Which of 10 crystals that contain indium has a band gap of 1.16 eV, within 0.04 eV? The band gap is calculated for one candidate at a time with LDA in the unnamed plane-wave code.

Previous calculations give the following formation energies for the candidates.

| candidate | formation energy (eV/atom) |
|---|---|
| InBN2 (P-3m1) | 0.282 |
| InNi4Sn2Sb (I4/mmm) | 0.068 |
| Sc3GaInN5 (R3m) | -1.396 |
| AlIn3P2N2 (R3m) | -0.188 |
| AlInCdO4 (R3m) | -2.177 |
| Ga2In2Bi3F3 (R3) | -0.915 |
| GaInN2 (P3m1) | -0.383 |
| InP (wurtzite) | -0.209 |
| GaInSbAs (R3m) | -0.088 |
| YInCdO4 (R3m) | -2.242 |

The selection is guided by a trend seen in earlier results for crystals that contain indium: those with a higher formation energy tend to have a smaller band gap. GaInN2 is calculated first. Its band gap is 0.35 eV. The last value being too low, AlInCdO4 follows, with a lower formation energy of -2.177 eV/atom. It returns 1.14 eV. This crystal therefore meets the requirement, and the search concludes after two runs.